# Finding a suitable electron affinity among films that contain oxygen

The question was which of 13 films that contain oxygen would reach an electron affinity of 4.951 eV, to within 0.100 eV. To answer it, the electron affinity was calculated for one candidate after another with LDA, using CP2K. Before the search, the mean nearest-neighbour distance of each candidate was collected from earlier calculations:

| candidate | crystal structure | film | mean nearest-neighbour distance (Å) |
|---|---|---|---|
| MgO(110) | zinc blende | 8.0 Å | 1.92 |
| Mn2As2O7(110) | C2/m | 15.7 Å | 1.76 |
| TiSiO4(100) | Cmmm | 6.3 Å | 1.74 |
| KLaTi2O6(100) | I-42m | 5.5 Å | 1.95 |
| Ga2O3(0001) | R-3c | 6.7 Å | 1.86 |
| AlGaCu2O4(10-10) | P-3m1 | 10.1 Å | 1.85 |
| Bi2SeO2(101) | I4/mmm | 7.4 Å | 2.31 |
| LaYO3(11-20) | P3m1 | 3.8 Å | 2.15 |
| Ti3SeO5(001) | – | 14 Å, Se at the surface | 1.88 |
| MgZn2CdO4(010) | Amm2 | 7.9 Å | 1.90 |
| Ti3SO5(001) | – | 14 Å, S at the surface | 1.86 |
| Zn5Cd3Sn2O10(11-20) | – | 8 Å, Sn at the surface | 1.97 |
| MgSnO3(0001) | R-3 | 4.7 Å | 1.94 |

The choice was guided by earlier results for films that contain oxygen, in which a larger mean nearest-neighbour distance was mostly found together with a smaller electron affinity. The search began with Mn2As2O7(110). Its electron affinity came out as 4.499 eV. Because the result was too low, the search turned to a smaller mean nearest-neighbour distance. TiSiO4(100), with a mean nearest-neighbour distance of 1.74 Å, gave 4.945 eV. This identified the crystal that had been sought, so no more candidates were checked.